### A crystal with the wanted density among crystals that contain tungsten

Which of 10 crystals that contain tungsten has a density of 16.95 g/cm³, to within 0.50 g/cm³? I answer it with PBE in VASP, one candidate after another. Each candidate's mean atomic mass, already known beforehand, is in the table below.

```
candidate         mean atomic mass (u)
WHCl6 (I-42m)                    49.69
Ti7W (Fm-3m)                     64.86
W3N2 (P-62m)                    115.91
CuW3 (Fm-3m)                    153.77
Cu4W (P6/mmm)                    87.60
W3Mo (Pm-3n)                    161.87
Co3W2 (P6_3/mmc)                108.90
TaW2N4 (P-3m1)                   86.38
W4P3 (Pm-3m)                    118.33
Nb2WSe5 (P3m1)                   95.56
```

The choice follows a trend from earlier results for crystals that contain tungsten: a higher mean atomic mass mostly comes with a higher density. The first candidate is W4P3, with a density of 12.21 g/cm³. The value is too low. Next is CuW3, with a higher mean atomic mass of 153.77 u, and it gives 16.69 g/cm³. This meets the target 16.95 g/cm³ within the tolerance, and the search ends with this crystal.